**A screen of crystals of space group Cm for a chosen mean nearest-neighbour distance**

Target: a mean nearest-neighbour distance of 2.72 Å, within 0.03 Å, from a pool of 12 crystals of space group Cm. Each run covers one candidate, using PBEsol in VASP 6.6.1.

Each candidate's mean atomic mass is known beforehand and given below.

| candidate | mean atomic mass (u) |
|---|---|
| ZrHf5AlGaN2 | 111 |
| Al3Ga2InP5N | 42 |
| Y2VGaO7 | 37 |
| Cd7HgTe8 | 126 |
| Hg4Se3S | 134 |
| Al3Ga2InP6 | 43 |
| ZnHg3Te4 | 147 |
| GaIn2SbAs2 | 95 |
| BaSrTi2O6 | 42 |
| La2C2SO | 58 |
| Ba4CdSnAs4 | 108 |
| Cd3HgTe4 | 131 |

Among crystals of space group Cm, a higher mean atomic mass has mostly gone with a larger mean nearest-neighbour distance in earlier results, and the search uses this as a guide. The first candidate is Y2VGaO7, with a mean nearest-neighbour distance of 1.84 Å. Below target, so we choose a higher mean atomic mass. ZnHg3Te4 (147 u) gives 2.73 Å. The search is therefore over: this crystal meets 2.72 Å.